# A target effective hole mass among crystals that contain yttrium

The search covers 10 crystals that contain yttrium and stops at one whose effective hole mass is 1.747 mₑ, within 0.060 mₑ. Calculations use PBE in CP2K, one candidate per run. A prior relaxation with PBEsol provided the crystal structures for these calculations.

Earlier calculations provide the minimum direct gap for the candidates as follows.

```
candidate	minimum direct gap (eV)
LuY5Ta2O14 (C2/m)	3.53
Y2HfTiO7 (Cm)	4.36
YAlGa2N4 (Pm)	1.88
Y3ScO6 (P3m1)	4.19
YNbO4 (P2/c)	3.68
YAlN2 (Pmmn)	0.98
YGa2InO6 (P-3m1)	2.24
Y3Sc2GaN6 (P3m1)	0.90
Y4AlGaAs6 (P3m1)	0.56
Y6AlGaN8 (P3m1)	1.16
```

Among crystals that contain yttrium, a larger minimum direct gap mostly goes with a larger effective hole mass, according to earlier results. This guides the choice of candidates.

1. The search starts with Y3Sc2GaN6, which gives 0.557 mₑ.
2. With the value too low, LuY5Ta2O14 follows, with a larger minimum direct gap of 3.53 eV. It yields 2.241 mₑ.
3. Too high. The next candidate, YAlGa2N4, has a smaller minimum direct gap of 1.88 eV and gives 1.714 mₑ.

With this value inside the tolerance, the crystal is the one sought, and the workflow finishes after three runs.